The aim was to find the biaxial strain in the (100) plane at which the volume per atom of PtW (Pmma) reached 14.89 Å³, within 0.04 Å³. This was determined by calculations with PBE in CP2K 2026.2. The calculations were restricted to -3, -2, -1 and 0 %, and no other settings were available.

The search began at 0 %, where the result was 15.46 Å³. The current value was too high, and because stretching a crystal usually gives it more volume, the search turned to the side this implied. At −2 % the result was 15.02 Å³. From a linear estimate based on the last two runs, the target was expected at about −2.6 %. The next run, at −3 %, gave 14.80 Å³. The search therefore found no suitable setting. Of the two neighbouring settings −3 % and −2 %, whose results lay on either side of the target of 14.89 Å³, −3 % was closer, with 14.80 Å³. Linear interpolation gave an estimate of about −2.6 %.

The runs described above are listed below in the order in which they were made.

| strain (%) | volume per atom (Å³) |
|---|---|
| 0 | 15.46 |
| −2 | 15.02 |
| −3 | 14.80 |